### Which of the crystals of the CsCl type has the required maximum zone-centre phonon frequency without LO shift

Which of 9 crystals of the CsCl type has a maximum zone-centre phonon frequency without LO shift of 45.3 cm⁻¹, within 5.0 cm⁻¹? To answer this, we calculate the maximum zone-centre phonon frequency without LO shift of one candidate after another with CHGNet 0.3.0 in the chgnet package. The table below gives the mean atomic mass of every candidate, which is known beforehand.

| candidate | mean atomic mass (u) |
|---|---|
| ScAg | 76.4 |
| AlNi | 42.8 |
| ZrRu | 96.1 |
| HfPb | 192.8 |
| AlCo | 43.0 |
| LuAu | 186.0 |
| InRh | 108.9 |
| MgPd | 65.4 |
| AlRu | 64.0 |

Earlier results for crystals of the CsCl type show that those with a higher mean atomic mass mostly have a lower maximum zone-centre phonon frequency without LO shift. This guides the choice of the next candidate. The search starts at ScAg, whose calculated maximum zone-centre phonon frequency without LO shift is 102.7 cm⁻¹. As the result is too high, we proceed to InRh, whose mean atomic mass of 108.9 u is higher. The calculation gives 94.4 cm⁻¹. Since the value is too high, the next candidate should have a higher mean atomic mass. We choose LuAu (186.0 u), which gives 45.8 cm⁻¹. This crystal is therefore the one sought, and the search ends here.